Target minimum direct gap of Al6SbAs2P3 (C2) by varying the shear strain between [010] and [001]

Using VASP and PBEsol, we sought the shear strain between [010] and [001] at which the minimum direct gap of Al6SbAs2P3 (C2) comes to 0.958 eV, with a tolerance of 0.007 eV. Runs are available only at 0, +1.2, +2.4 and +3.6 %.

At 0 %, the starting value is 1.035 eV. With the first run at an extreme setting and its value too high, the search can only continue to one side. +2.4 % gives 0.958 eV. This lies close enough to the target of 0.958 eV, and the search is complete after two runs.